We have been determining, by calculation with r2SCAN in VASP, which strain along [1-100] under uniaxial stress gives WMo2C3 (P-6m2) a volume per atom of 10.35 Å³ to within 0.01 Å³. Only the settings -2, -1, 0, +1 and +2 % were available for runs, and no values between them have been computed.

The search opened with a run at 0 %, which gave 10.41 Å³. The value obtained so far was too high, and since stretching a crystal usually gives it more volume, the search moved to -1 %, which gave 10.35 Å³. Since this is within the tolerance, the search was complete.